Finding the strain along [100] under uniaxial stress that gives ScTaO4 (I-4m2) the wanted uniaxial stress

The aim is to locate the strain along [100] under uniaxial stress for which ScTaO4 (I-4m2) has a uniaxial stress of -6.816 GPa, accurate to 0.900 GPa, and UPET calculations at the PET-OMat-S level serve this purpose. In practice this question can only be addressed at -3, -1.5, +1.5 and +3 %, since these are the only settings at which runs are possible.

A calculation at -1.5 % provides the starting value of -4.434 GPa.

The result so far was too high, and since more stretching needs more tensile stress, the next run used -3 %, which gave -8.894 GPa.

The search ended without a suitable setting. The target of -6.816 GPa lies between the results for -3 % and -1.5 %, which are neighbours among the available settings, but neither falls within the tolerance. The closer of the two is -3 %, with -8.894 GPa, and a straight line between the two results reaches the target at about -2.3 %.